Using r2SCAN in VASP, we calculate the effective hole mass of 9 crystals that contain phosphorus one at a time until we find one that reaches 0.185 mₑ within 0.020 mₑ.

Before starting, we list the minimum direct gap of each candidate, which is known from earlier calculations.

```
candidate            minimum direct gap (eV)
PtP2 (Pa-3)                            1.761
Ga5As4P (Imm2)                         1.177
InB4Sb4P (I-4)                         1.374
Y2Mg3P4 (P-43m)                        2.057
Ag3SnP7 (P2_1/m)                       0.885
Ga3SbAsP (Imm2)                        0.657
Al3AsP2 (I-4m2)                        2.216
Ga4Cu2AsPSe4 (C222)                    0.365
AlGa2AsP2 (I-4m2)                      1.807
```

For crystals that contain phosphorus, earlier results suggest that the minimum direct gap and the effective hole mass tend to rise together: a larger minimum direct gap mostly comes with a larger effective hole mass. This helps us choose among the candidates. The first candidate is Ag3SnP7, and the calculation gives an effective hole mass of 0.572 mₑ. Since the result is too high, Ga4Cu2AsPSe4 comes next. Its minimum direct gap of 0.365 eV is smaller. The calculation gives 0.179 mₑ. The result lies close enough to the target of 0.185 mₑ, and this crystal is therefore the one sought.